## Finding the strain along [1-100] under uniaxial stress that gives MgZn2BeS4 (R3m) its desired volume per atom

Calculations with PBEsol, performed in VASP, are used to locate the strain along [1-100] under uniaxial stress at which MgZn2BeS4 (R3m) has a volume per atom of 18.84 Å³, within 0.02 Å³. Calculations are available only at the following settings: -2.4, -1.2, 0, +1.2 and +2.4 %.

The search begins at 0 %, where the result is 18.73 Å³. It is well established that stretching a crystal usually gives it more volume. As the current result was too low, the setting +2.4 % was the sensible next choice, and it returned 18.92 Å³. On a linear estimate from the last two runs, the target lies near +1.4 %. The nearest setting on offer is +1.2 %, with a result of 18.83 Å³. This meets the target within the tolerance, and three runs were needed in all.

The runs described above are gathered here in a single table, arranged in the order of their execution.

| strain (%) | volume per atom (Å³) |
|---|---|
| 0 | 18.73 |
| 2.4 | 18.92 |
| 1.2 | 18.83 |